The electron affinity of CdTe (zinc blende) as a function of thickness of a film with (110) faces: search for the target value

At which thickness of a film with (110) faces does the electron affinity of CdTe (zinc blende) come to 3.82 eV, within 0.03 eV? This is answered by PBEsol calculations carried out in GPAW 26.7.0. Calculations can be carried out only at 4.6, 6.9, 9.2 and 11.4 Å.

The calculation at 6.9 Å yields 3.73 eV. Since the result is too low and one run does not show the direction, 9.2 Å is tried next. The result is 3.83 eV. Since the target is reached within the tolerance, the search is complete.